This search goes through 14 crystals that contain zinc to find a formation energy of -1.497 eV/atom within 0.060 eV/atom. The calculations use PBEsol in Quantum ESPRESSO, one candidate at a time. The volume per atom of each candidate is known from earlier calculations. The values are listed below.

| candidate | volume per atom (Å³) |
|---|---|
| Mg3ZnSe4 (Cmmm) | 19.744 |
| CaZnCdSe3 (P3m1) | 27.956 |
| ZnCoSO (P3m1) | 14.535 |
| ZnGa4CdO8 (F-43m) | 10.944 |
| ZnCdC2O6 (R-3) | 10.344 |
| ZnAl2Se4 (I-4) | 23.517 |
| Zn5HgTe3S3 (P3m1) | 24.521 |
| Zn2Cd4Se3S3 (Pc) | 24.446 |
| ZnCdO2 (I4_1/amd) | 11.430 |
| ZnSiSbAs (I2_12_12_1) | 24.079 |
| KZnF3 (cubic perovskite) | 13.260 |
| Zn2SeS (P3m1) | 20.710 |
| Zn3HgPbS5 (R3m) | 22.718 |
| MgZnGeO4 (Imma) | 10.225 |

We rely on a trend found in earlier results for crystals that contain zinc. A larger volume per atom there mostly comes with a higher formation energy. This trend informs which candidate to try.

1. The search starts with MgZnGeO4, which gives -1.972 eV/atom.
2. This result is too low, so the next candidate should have a larger volume per atom. It is ZnCoSO, with a volume per atom of 14.535 Å³, and gives -0.542 eV/atom.
3. A straight line through the last two results puts the target at a volume per atom of about 11.657 Å³. Of the remaining candidates, ZnCdO2 comes nearest, with 11.430 Å³. It gives -1.166 eV/atom.
4. Too high a result calls for a smaller volume per atom. The candidate ZnCdC2O6, at 10.344 Å³, gives -1.457 eV/atom.

At -1.457 eV/atom, ZnCdC2O6 meets the target of -1.497 eV/atom, after four runs.